We next determine the biaxial strain in the (001) plane that gives In2Ag (I4/mcm) a c-axis Drude plasma energy of 7.855 eV, within 0.007 eV, through a series of PBEsol calculations in the unnamed code. Runs are available at -1, -0.5, 0, +0.5 and +1 % and at no other settings.

The first run, at 0 %, gives 7.930 eV. The value lies above the target. With only one point we cannot tell the direction, so we tried -0.5 % next and obtained 7.854 eV. This is close enough to 7.855 eV to satisfy the tolerance, and the search stops at this point. By interpolation between the runs, the setting for exactly 7.855 eV is about -0.493 %.